**Finding the biaxial strain in the (100) plane that gives Ta2O5 (Cmmm) a chosen volume per atom**

The question here is at which biaxial strain in the (100) plane the volume per atom of Ta2O5 (Cmmm) reaches 14.56 Å³, within 0.03 Å³. We answer it with calculations using SevenNet-0 in SevenNet. Results can be looked up for the settings 0, +1.2, +2.4 and +3.6 %, but not for any intermediate setting.

At 0 %, the first run gives 14.15 Å³. The value so far is too low. Since stretching a crystal usually gives it more volume, the next run moves to +2.4 %, which gives 14.58 Å³.

This meets the target within the tolerance. In total the search took two runs. An interpolation between the runs suggests that exactly 14.56 Å³ corresponds to about +2.29 %.